Which pressure brings the mean nearest-neighbour distance of SiGe2C (Pmm2) to 2.1794 Å, within 0.0020 Å, was established by successive PET-OMat-S calculations with UPET 0.3.1. Calculations are available only at 0, 2.5, 5 and 7.5 GPa, so the search is confined to these settings.

The value obtained at 5 GPa, the starting point, is 2.1441 Å.

Because pressure usually brings the atoms closer together, a result that is too low points to the side of the range where 2.5 GPa lies, and the run at that setting gave 2.1606 Å.

The straight line connecting the two latest results crosses the target at about -0.3 GPa, and the nearest available choice, 0 GPa, gives 2.1789 Å.

That result falls within the tolerance, which brought the search to an end.